## Matching the minimum direct gap of SiC (P6_3mc) to a goal through the biaxial strain in the (0001) plane

Using r2SCAN in Quantum ESPRESSO 7.5, we look for the biaxial strain in the (0001) plane that brings the minimum direct gap of SiC (P6_3mc) to 3.702 eV, with a tolerance of 0.006 eV. For the geometry, we relied on structures that had already been relaxed with PBE. The available settings are limited to -3, -2, -1 and 0 %.

We start at 0 % and get 3.776 eV. The value from the first run, made at one end of the range of settings, is too high. The remaining candidates all lie on one side of it. Taking -1 % next, we get 3.748 eV.

Drawing a straight line through the last two results, we expect the target near -2.6 %. We take the closest available setting, -3 %, and get 3.649 eV. A straight line through the last two runs reaches the target at about -1.9 %. The nearest setting available is -2 %, which gives 3.706 eV. That does it: -2 % gives 3.706 eV, close enough to the target of 3.702 eV. In all, we made four runs.